# Determination of the pressure at which Ca2SbPO6 (Fm-3m) attains a target lattice parameter a

It was to be determined at which pressure the lattice parameter a of Ca2SbPO6 (Fm-3m) comes to 7.800 Å within 0.009 Å. Calculations were performed with VASP at the PBE level. Runs are available at 0, 4, 8 and 12 GPa only.

The first run, at 0 GPa, gave 7.865 Å.

A value that is too high has been obtained up to this point. Since pressure usually shortens the lattice parameters, the setting 4 GPa is selected next, and the result is 7.800 Å.

The target of 7.800 Å is thus met within the tolerance, and the search is ended after two runs.